The workflow varies the pressure for AlRu (CsCl type). It stops when the calculated lattice parameter a is within 0.003 Å of 2.999 Å. All runs use PBE in GPAW 26.7.0. Only the settings 0, 3, 6 and 12 GPa are available for runs.

The starting setting is 0 GPa. The calculated value there is 3.007 Å.

The value so far is too high. Since pressure usually shortens the lattice parameters, the next setting is taken from the side this points to. That setting is 3 GPa. It gives 2.993 Å.

The search ends without a match. The settings 0 GPa and 3 GPa are adjacent, and their results bracket the target of 2.999 Å. Neither is close enough. The nearest result is 2.993 Å, from 3 GPa. Interpolating linearly between them gives about 1.7 GPa.